The task is to pick from 12 crystals of space group Cm that contain oxygen the one whose formation energy is -1.327 eV/atom, to within 0.060 eV/atom. Each candidate in turn is calculated with PBE, using Quantum ESPRESSO. The table below shows the volume per atom of each candidate, as found in earlier calculations.

```
candidate       volume per atom (Å³)
MnH4BrClO2                     15.26
MgZn3Cd2O6                     13.72
Sc2GaInO6                      12.23
HfSi2GeO8                      10.67
ZrTa2HgO8                      13.78
In2Cd3GeO8                     14.09
MgBeO2                          9.46
Zn3AlGa2Tl3O12                 12.57
MnFeP2O6                       15.57
Cd2CuGeO4                      14.63
ZnGeSn2O4                      17.07
NaLi2C3N3O3                    12.70
```

Earlier results for crystals of space group Cm that contain oxygen link the two properties: a larger volume per atom usually means a higher formation energy. We use this to choose.

The first candidate is HfSi2GeO8. Its formation energy comes out as -2.407 eV/atom.

That is too low. So we take a crystal with a larger volume per atom: In2Cd3GeO8, at 14.09 Å³. It gives -1.305 eV/atom.

So this crystal is the one. The search took two runs.